# Selecting from crystals of space group F-43m that contain oxygen by band gap

I wanted to find which of 8 crystals of space group F-43m that contain oxygen has a band gap of 7.10 eV, within 0.20 eV, calculating the band gap for one candidate at a time with G0W0@PBEsol in VASP. The crystal structures were relaxed beforehand with PBEsol. Below, each candidate is shown with its mean atomic mass, known in advance.

| candidate | mean atomic mass (u) |
|---|---|
| BaSrMgTeO6 | 47.28 |
| SrCaHfGeO6 | 47.48 |
| BaMgCdTeO6 | 49.76 |
| BaSrHfTiO6 | 54.73 |
| CaSO4 | 22.69 |
| HgSO4 | 49.44 |
| ZnSO4 | 26.91 |
| Be4TeO7 | 22.97 |

Among crystals of space group F-43m that contain oxygen, earlier results indicate that a higher mean atomic mass usually comes with a smaller band gap. This tells me which candidate to try.

1. I started with BaSrHfTiO6 and obtained 4.12 eV.
2. The result is below the target. Next came ZnSO4, with a lower mean atomic mass of 26.91 u, which gave 7.98 eV.
3. To bring the value down, I picked BaSrMgTeO6, with a higher mean atomic mass (47.28 u), and got 4.51 eV.

The search closes without a match. Judging by the guiding rule and what I have computed so far, the mean atomic mass of the wanted crystal should be between 26.91 u and 47.28 u. Among the candidates I have not yet tried, none lies in this window. The nearest value I obtained was ZnSO4's, at 7.98 eV.